Setting biaxial strain in the (001) plane so that Sc5InN6 (C2/m) has the wanted volume per atom

Which biaxial strain in the (001) plane gives Sc5InN6 (C2/m) a volume per atom of 11.698 Å³, within 0.010 Å³? Each run is a SevenNet-l3i5 calculation in SevenNet 0.13.0. Runs are limited to -0.5, 0, +0.5 and +1 %.

First run at 0 %: 11.775 Å³.

Current value: too high. It is known that stretching a crystal usually gives it more volume. This points to −0.5 % as the next setting, and it gives 11.699 Å³.

This is within the tolerance, so the search ends.